Here the task is to find, among 12 crystals of three elements, a crystal whose Young's modulus is 91.4 GPa, with a tolerance of 8.0 GPa. Each candidate is calculated separately with PBEsol, running VASP 6.6.1. For each candidate the volume per atom is already available from earlier calculations. I list them here.

| candidate | volume per atom (Å³) |
|---|---|
| Tl2BrCl (R-3m) | 33.421 |
| CaSnSe2 (P4/mmm) | 25.957 |
| Al4AsP3 (I-42m) | 21.048 |
| BaSnTe2 (R-3m) | 36.807 |
| B4Sb3P (P-43m) | 16.120 |
| Mg2TeSe (R-3m) | 22.941 |
| Hg2SeS (P6_3mc) | 27.250 |
| Sc2TeS2 (Immm) | 24.176 |
| AlB3P4 (P-4m2) | 13.500 |
| La3ScP4 (Pm-3m) | 24.829 |
| HfWO5 (Pmma) | 12.488 |
| RbClF2 (R-3m) | 18.959 |

For crystals of three elements, I know from earlier results that the Young's modulus mostly falls as the volume per atom rises. Where I need a lower Young's modulus, I pick a candidate whose volume per atom is larger.

Starting with Hg2SeS, I get 40.3 GPa. Too low, then. I move to Mg2TeSe, whose volume per atom is smaller at 22.941 Å³, and get 92.0 GPa. This is close enough to the target of 91.4 GPa, so I stop here with this crystal after two runs.